The question is which pressure brings the density of TiO2 (Fd-3m) to 1.831 g/cm³, within 0.005 g/cm³. It is answered with PBE in SIESTA. The data set covers 0, 1.5, 3 and 4.5 GPa and no other settings.

First run: at 0 GPa, 1.790 g/cm³. The current value is too low. The next setting is 1.5 GPa, because pressure raises the density. The result is 1.819 g/cm³.

Moving further in the same direction, we run at 3 GPa. This gives 1.846 g/cm³. The search ends without a match. The target, 1.831 g/cm³, falls between the results for 1.5 GPa and 3 GPa. These are neighbouring settings, but neither is close enough. 1.5 GPa comes closest, at 1.819 g/cm³. Linear interpolation puts the target near 2.2 GPa.